Finding the biaxial strain in the (0001) plane that gives MgI2 (CdI2 type) a target mean nearest-neighbour distance

At which biaxial strain in the (0001) plane does the mean nearest-neighbour distance of MgI2 (CdI2 type) reach 2.8985 Å, within 0.0020 Å? You answer this with PBE+D3(BJ) calculations in VASP 6.6.1. You can run the calculation only at -1.2, 0, +1.2 and +2.4 %.

The first run, at 0 %, gives 2.9105 Å. So far the result is too high. We know that stretching a crystal usually moves its atoms apart. This tells us which side to search, and the next run uses -1.2 %, which gives 2.8973 Å. The value is within the tolerance, and the search ends after two runs.